Locating a desired formation energy among crystals that contain gallium

We screened 11 crystals that contain gallium for a formation energy of −0.5079 eV/atom, within 0.0800 eV/atom, by calculating one candidate at a time with r2SCAN in the unnamed code.

The mean atomic mass, already known for every candidate, is listed in the following table.

| candidate | structure | mean atomic mass (u) |
|---|---|---|
| Cr3Ga | Pm-3n | 56 |
| Al2GaInP4 | P3m1 | 45 |
| AlGa2Bi2N5 | I-4m2 | 65 |
| GaAlN2 | P-6m2 | 31 |
| Al2GaInCu4O8 | C2/m | 39 |
| GaIn3P4 | I-43m | 67 |
| CaGaN | P4/nmm | 41 |
| Ga2AsP | Pm | 61 |
| Lu2GaInO6 | P-6m2 | 63 |
| Ga6Sb2As3P | P3m1 | 76 |
| Ga3As2PO12 | C2 | 32 |

Previous results on crystals that contain gallium showed the mean atomic mass and the formation energy mostly rising together, those with a higher mean atomic mass having a higher formation energy. This guided the search. We began with GaAlN2, which gave −0.9236 eV/atom. This result was too low, so a crystal with a higher mean atomic mass was taken next: Al2GaInCu4O8, with 39 u, gave −1.8011 eV/atom. The result for Al2GaInCu4O8 moved away from the target, contrary to the rule of thumb, so the mean atomic mass did not determine the outcome alone. The search continued. As the result was too low, Ga2AsP followed, with a higher mean atomic mass of 61 u. It gave −0.4865 eV/atom. This crystal was accordingly the one sought, and no further candidates were examined after three runs.